**Finding the pressure that gives KLaTi2O6 (Amm2) its target volume per atom**

At which pressure does the volume per atom of KLaTi2O6 (Amm2) hit 12.10 Å³, within 0.03 Å³? We find out by running MACE-MPA-0 calculations in MACE. The choice is restricted to the settings we can actually run, which are 0, 2, 4 and 8 GPa.

Our first run is at 4 GPa. It comes out at 11.95 Å³. So far the result is too low. We know that pressure lowers the volume per atom, so that points to 0 GPa as the next setting. It gives 12.28 Å³. A straight line through the last two runs reaches the target at about 2.2 GPa. The nearest available setting is 2 GPa, which gives 12.09 Å³. Good enough: it is inside the tolerance band around 12.10 Å³, so no further runs are needed.